The task: find the share of Ga replaced by In at which the density of Ga3AlAs4 (Pm) comes to 4.89 g/cm³, within 0.02 g/cm³. The runs use PBEsol in VASP. Each run must use one of the listed settings. These are 0, 16.7, 50, 83.3 and 100 %.

We start at 16.7 %. The result is 4.96 g/cm³. Too high, then. With one run, the direction is not yet clear. We try 50 % next and get 5.07 g/cm³. That step went the wrong way. So 0 %, on the other side, comes next. It gives 4.89 g/cm³. Close enough. The target of 4.89 g/cm³ is reached, and the search ends after three runs.